## Finding a crystal with a given density among crystals of space group P6mm

Here is our question. Which of 12 crystals of space group P6mm has a density of 6.412 g/cm³, within 0.200 g/cm³? We calculate the density for one candidate at a time, using PBE in the unnamed code.

The table below lists the mean atomic mass of every candidate. These values are already known.

```
candidate  mean atomic mass (u)
ZrNbGe2                    82.3
ScInTeSe                   91.6
SnSe2                      92.2
TiSn2Te4                  113.7
K3TeH                      49.2
Sr                         87.6
AlB3P4                     22.9
Ga3InAsP                   71.6
Al5P2                      28.1
Si3Cl2                     31.0
Sc3BN2                     28.9
Ta2SiO3                    73.0
```

We can use earlier results for crystals of space group P6mm. In these, a higher mean atomic mass usually comes with a higher density. So the mean atomic mass helps us choose.

Our first choice is Sr. For it we obtain 2.636 g/cm³.

This result is too low. So we pick a crystal with a higher mean atomic mass. We choose TiSn2Te4, whose mean atomic mass is 113.7 u. It gives 6.317 g/cm³.

Here we have found the crystal we were looking for. No more candidates need checking.